Finding a crystal with the wanted entropy at 298 K among crystals with the antifluorite structure

This page records a search among 11 crystals with the antifluorite structure for an entropy at 298 K of 38.1 J/(K·mol of atoms) (tolerance 1.0 J/(K·mol of atoms)). Calculations were done one by one with PET-OMAD-S in UPET 0.3.1.

From earlier calculations I have the volume per atom for every candidate:

\begin{tabular}{lr}
\hline
candidate & volume per atom (Å³) \\
\hline
Li2O & 8.00 \\
Ga2Au & 18.73 \\
Ir2P & 14.14 \\
K2Te & 44.17 \\
K2S & 32.88 \\
Ca2Pb & 35.54 \\
In2Pt & 21.58 \\
Be2C & 6.69 \\
Rb2S & 37.65 \\
Ru2P & 13.72 \\
Pd2Si & 15.03 \\
\hline
\end{tabular}

Earlier results for crystals with the antifluorite structure show that those with a larger volume per atom mostly have a higher entropy at 298 K. I used this to guide the choice.

For K2Te, the first one I calculated, the entropy at 298 K is 48.5 J/(K·mol of atoms). Since the result is above the target, I picked Ca2Pb, with a smaller volume per atom of 35.54 Å³. Its result is 45.3 J/(K·mol of atoms). A straight line through the last two results puts the target at a volume per atom of about 16.12 Å³. The nearest candidate left is Pd2Si (15.03 Å³), and it gives 30.6 J/(K·mol of atoms). From a linear estimate over the last two runs, the volume per atom should be about 25.49 Å³. The closest remaining candidate is In2Pt at 21.58 Å³, which gives 43.2 J/(K·mol of atoms). Drawing a straight line through the last two results points to a volume per atom near 18.93 Å³. I ran Ga2Au, with 18.73 Å³, and got 42.9 J/(K·mol of atoms). After five runs, the search ends without a match. Going by the results so far and the rule I used to pick candidates, the crystal I am after should have a volume per atom between 15.03 Å³ and 18.73 Å³, but none of the untried candidates falls in that range. The closest I got was Ga2Au, at 42.9 J/(K·mol of atoms).